Goal: a density of 11.43 g/cm³ for ZrTa2C3 (P-3m1), within 0.01 g/cm³, by choosing the strain along [0001] under uniaxial stress. Method: optB88-vdW, run in VASP 6.6.1. Only the settings 0, +0.8, +1.6 and +2.4 % are open to us.

At 0 %, the first run yields 11.47 g/cm³. At this point the value is too high. A known fact helps here: stretching a crystal usually lowers its density. It points the search toward +1.6 %. The value for +1.6 % is 11.38 g/cm³. The last two runs define a straight line. That line hits the target at roughly +0.71 %. The run at +0.8 %, the nearest setting, gives 11.43 g/cm³. That result is close enough to the target of 11.43 g/cm³. The search stops here.